**Searching over biaxial strain in the (0001) plane for a target band gap in InSe (P-6m2)**

Here we search for one setting. What biaxial strain in the (0001) plane brings the band gap of InSe (P-6m2) to 1.268 eV? We accept any result within 0.040 eV. The runs use VASP 6.6.1 with r2SCANh. The structures used here were not relaxed with the same method. They had been relaxed with r2SCAN+D3(BJ) first. Our choice is limited to -1.2, 0, +1.2 and +2.4 %. Any other setting is outside what we can compute.

Run one, at +2.4 %, gives 0.805 eV. We started at the extreme setting. The value was too low. So we can only move in one direction, and +1.2 % comes next. It gives 1.044 eV. Draw a straight line through the last two runs. It reaches the target at about +0.1 %. The nearest available setting is 0 %. It gives 1.294 eV. This is within the tolerance, and the search ends. In total we made three runs.